### Which of the crystals of space group C2/m meets a target band gap

Here the question is which of 14 crystals of space group C2/m reaches a band gap of 5.76 eV, within 0.20 eV. We answer it by calculating one candidate after another with G0W0@PBE in VASP 6.6.1. All calculations start from structures that PBE had already relaxed.

For every candidate, the mean atomic mass is available beforehand and appears in the table below.

```json
[
  {"candidate": "Li5TaO5", "mean atomic mass (u)": 26.88},
  {"candidate": "Si2Ge", "mean atomic mass (u)": 42.93},
  {"candidate": "LaTaPb2O6", "mean atomic mass (u)": 83.03},
  {"candidate": "Si3Ge2", "mean atomic mass (u)": 45.90},
  {"candidate": "Ca2ZrTiO6", "mean atomic mass (u)": 31.52},
  {"candidate": "Si3GeO8", "mean atomic mass (u)": 23.74},
  {"candidate": "Y2Si2O7", "mean atomic mass (u)": 31.45},
  {"candidate": "Ba2LaNbO6", "mean atomic mass (u)": 60.25},
  {"candidate": "Ta2O5", "mean atomic mass (u)": 63.13},
  {"candidate": "NaTi2BiO6", "mean atomic mass (u)": 42.37},
  {"candidate": "Li3Al2GaO6", "mean atomic mass (u)": 20.04},
  {"candidate": "Ti3SiO8", "mean atomic mass (u)": 24.97},
  {"candidate": "HfSiSn2O8", "mean atomic mass (u)": 47.67},
  {"candidate": "AlGaO3", "mean atomic mass (u)": 28.94}
]
```

For crystals of space group C2/m, earlier results link a higher mean atomic mass to a smaller band gap in most cases, and the search relies on this link. For the first candidate, NaTi2BiO6, the calculation gives 4.26 eV. The value lies below the target, and AlGaO3, with a lower mean atomic mass of 28.94 u, comes next. The calculation yields 5.28 eV. From the last two results, a linear estimate places the target at a mean atomic mass of about 22.62 u. We choose Si3GeO8, whose mean atomic mass of 23.74 u is nearest, and obtain 6.15 eV. The last two results, joined by a straight line, reach the target at a mean atomic mass of about 26.07 u. Next comes Li5TaO5, the closest left at 26.88 u, which gives 5.72 eV. This matches the target of 5.76 eV, and the search stops after four runs.